**Looking through films with (110) faces for a given ionisation energy**

The question is which of 10 films with (110) faces has an ionisation energy of 7.644 eV, within 0.100 eV. I calculated the ionisation energy for one candidate at a time, with HSE06@PBE in GPAW 26.7.0. The geometries come from an earlier relaxation with PBEsol. That is not the method behind the values here.

Earlier calculations give the band gap of each candidate. Here they are:

| candidate | crystal structure | film | band gap (eV) |
|---|---|---|---|
| HfSnS4(110) | Imma | 10.2 Å | 1.977 |
| CdS(110) | zinc blende | 14.4 Å | 2.350 |
| Y2Si2O7(110) | C2/m | 16.1 Å | 5.984 |
| LaSO(110) | Cmce | 5.4 Å | 3.222 |
| Na2ZnGeO4(110) | C222_1 | 10.9 Å | 4.386 |
| ZnO(110) | zinc blende | 9.7 Å | 2.785 |
| Hf3Sn3Se2S10(110) | – | 8 Å, Se at the surface | 1.640 |
| GeO2(110) | C222_1 | 13.2 Å | 2.390 |
| CdSe(110) | zinc blende | 17.2 Å | 1.772 |
| GaSb(110) | zinc blende | 17.3 Å | 0.945 |

I went by a trend seen in earlier results for films with (110) faces. Those with a larger band gap mostly have a higher ionisation energy.

The search began with LaSO(110). That gives 4.604 eV. The result is below the target. I moved to a crystal with a larger band gap, Y2Si2O7(110) with 5.984 eV. It comes out at 7.703 eV. This is the one. The search among the crystals stops here.